Which biaxial strain in the (010) plane brings the volume per atom of NbMo3S8 (Pmm2) to 18.92 Å³, within 0.07 Å³? r2SCAN+D3(BJ) calculations in VASP 6.6.1 are made at several settings to find out. Runs are available only at -2.4, -1.2, 0, +1.2 and +2.4 %.

A first calculation at 0 % yields 18.15 Å³.

So far the value was too low. The next setting, +1.2 %, lies on the side indicated by the fact that stretching a crystal usually gives it more volume. Its result was 18.52 Å³.

By a straight line through the two latest values, the target lies at about +2.5 %. At +2.4 %, the nearest setting, the result is 18.89 Å³.

This lies within the tolerance of the target, so the search ends.